## Finding the pressure that gives Ba2SnPbO6 (P4/mmm) a chosen volume per atom

The question here is at which pressure the volume per atom of Ba2SnPbO6 (P4/mmm) reaches 14.43 Å³, within 0.05 Å³. I answered it with PBEsol calculations in Quantum ESPRESSO 7.5. Results can be computed for 0, 2.5, 5 and 10 GPa, but not for any other setting.

At 10 GPa, the first run gives 14.01 Å³. So far the result is too low. Since pressure lowers the volume per atom, the next setting should be 2.5 GPa. The run with 2.5 GPa gives 14.69 Å³. Following a straight line through the last two points, the target lies near 5.4 GPa. The next run is therefore at 5 GPa. It gives 14.44 Å³. The result matches 14.43 Å³ within the tolerance. So the search stops after three runs.

The table below lists all runs described above, in the order they were made.

```
pressure (GPa)	volume per atom (Å³)
10	14.01
2.5	14.69
5	14.44
```